**Finding the share of Ca replaced by Sr that gives CaMg2 (P6_3/mmc) the wanted density**

This entry tracks the search for the share of Ca replaced by Sr that brings the density of CaMg2 (P6_3/mmc) to 2.08 g/cm³, within 0.03 g/cm³, using PBE calculations in VASP. The available runs cover 0, 25, 50, 75 and 100 %, and nothing in between or beyond.

Starting at 25 %, we get 1.92 g/cm³.

Too low so far. To see which way the value moves, we add a run at 0 %, which gives 1.74 g/cm³.

The last two points, joined by a straight line, hit the target at about 47 %. At 50 %, the nearest setting on offer, the result is 2.09 g/cm³.

This is close enough to the target of 2.08 g/cm³, and the search ends after three runs.

For reference, this is the full set of runs, in the order in which we made them.

```
share replaced (%)  density (g/cm³)
25                             1.92
0                              1.74
50                             2.09
```